### Setting the electron affinity of SnS2 (I-42d) by adjusting the thickness of a film with (110) faces

I want the thickness of a film with (110) faces at which SnS2 (I-42d) has an electron affinity of 4.77 eV, to within 0.01 eV. To find it, I run r2SCAN calculations in GPAW 26.7.0. Runs are only possible at 7.8, 9.7, 11.7 and 13.6 Å.

At 13.6 Å I obtain 4.88 eV. Starting from the extreme setting gave a value that is too high, so I move inward to 9.7 Å. The result is 4.82 eV.

The last step went the right way but not far enough, so I go on to 7.8 Å. It gives 4.77 eV. This satisfies the tolerance, so no further run is needed.